This search determines the biaxial strain in the (110) plane that brings the mean nearest-neighbour distance of MgZnO2 (P4/mmm) to 2.102 Å, within 0.003 Å. Calculations use LDA and are performed in CP2K. Runs are available only at the following settings: 0, +0.8, +1.6 and +2.4 %.

First run: setting 0 %, result 2.110 Å. The initial run, at the outermost available setting, gave a value that is too high. One side of the range is left. +1.6 % is tried next and yields 2.082 Å. A straight line through the last two runs reaches the target at about +0.46 %. The nearest available setting is +0.8 %, which gives 2.096 Å. No available setting meets the tolerance. The target of 2.102 Å falls between the results for 0 % and +0.8 %, which are adjacent settings. Closest result: 2.096 Å, with +0.8 %. A straight line between the two results gives the target at approximately +0.46 %.